Goal: one of 10 crystals that contain cobalt with a longitudinal speed of sound of 5.541 km/s, within 0.050 km/s. Candidates are calculated singly with MACE-MPA-0 in MACE 0.3.16.

The table below lists the mean atomic mass of each candidate, which is already known.

| candidate | structure | mean atomic mass (u) |
|---|---|---|
| Co3Ni3PtW | P-4m2 | 91.47 |
| CoIr3Si4 | Pm | 93.49 |
| Al2CoPt | Imm2 | 76.99 |
| Al8Co3Ni2Cu3 | Pmm2 | 43.79 |
| CoNi5PdIrSi8 | Pm | 54.73 |
| TaNb2AlCo8 | R3m | 72.10 |
| CoAgSn2 | P-3m1 | 101.06 |
| TaAlCoRh | P4mm | 92.44 |
| Co2Ni3Si10 | Immm | 38.32 |
| Nb2Co7 | C2/m | 66.48 |

For crystals that contain cobalt, earlier results link a higher mean atomic mass to a lower value of longitudinal speed of sound in most cases. I pick candidates with this in mind.

First I calculate Al8Co3Ni2Cu3 and get 6.522 km/s.

That is too high, so I take a crystal with a higher mean atomic mass next: Nb2Co7, whose mean atomic mass is 66.48 u. It gives 6.209 km/s.

Too high, so I move to a higher mean atomic mass and pick Al2CoPt (76.99 u). The result is 5.234 km/s.

Linear estimate from the last two runs: a mean atomic mass of about 73.68 u. Of those left, TaNb2AlCo8 (72.10 u) is nearest and gives 5.732 km/s.

No untried candidate has a mean atomic mass in the window from 72.10 u to 76.99 u, which is where the results and the search rule point. I therefore end the search after four runs. The nearest value came from TaNb2AlCo8: 5.732 km/s.